For FeNiPt (P3m1), I look for the biaxial strain in the (11-20) plane that brings the density to 14.006 g/cm³, with a tolerance of 0.020 g/cm³. Each run is an EAM calculation in LAMMPS. I can only run the calculation at the following settings: -0.8, 0, +0.8 and +1.6 %.

The first run, at 0 %, gives 14.126 g/cm³. My result is too high at this point. Since stretching a crystal usually lowers its density, the next setting should be +1.6 %. It gives 13.882 g/cm³. A straight line through the last two runs reaches the target at about +0.79 %. The nearest setting available is +0.8 %, which gives 14.011 g/cm³. With this I have reached 14.006 g/cm³ within the tolerance, after three runs in all.